### Screening crystals that contain nitrogen for a crystal with a given band gap

We screen 15 crystals that contain nitrogen for a band gap of 2.298 eV, allowing 0.100 eV, with sequential mBJ calculations in VASP 6.6.1. A preceding relaxation with PBE provides the crystal structures used here.

The table below lists the mean atomic mass, which we know in advance for all candidates.

| candidate | structure | mean atomic mass (u) |
|---|---|---|
| Sc3GaN4 | Pm | 32.6 |
| ZrSi4GeN8 | Pm | 27.7 |
| Al2Ga3As3N2 | Imm2 | 51.6 |
| Sc4GaInN6 | Pmmm | 37.4 |
| Zr3HfSi2N8 | Pm | 44.3 |
| InN | zinc blende | 64.4 |
| Sc2AlInN4 | P2/m | 36.0 |
| ZrSi2N4 | I-42d | 29.1 |
| GaAl3N4 | Cm | 25.8 |
| MgSiN2 | R3m | 20.1 |
| BaSrZn2N2F2 | P4mm | 52.7 |
| Sc2InN3 | I4/mmm | 41.1 |
| In6P5N | C222 | 71.5 |
| Al2B4P5N | Cm | 22.2 |
| Y3Si6N11 | P4bm | 29.5 |

The choice of candidates follows a trend seen in earlier results for crystals that contain nitrogen. In these, a higher mean atomic mass usually comes with a smaller band gap.

The first candidate is Al2Ga3As3N2, whose band gap comes out at 0.000 eV. To bring the value up, we move to Al2B4P5N, which has a lower mean atomic mass (22.2 u). Its result is 1.728 eV. The result lies below the target, which points to MgSiN2 with its lower mean atomic mass of 20.1 u. It yields 2.283 eV. This crystal fulfils the criterion, which concludes the search.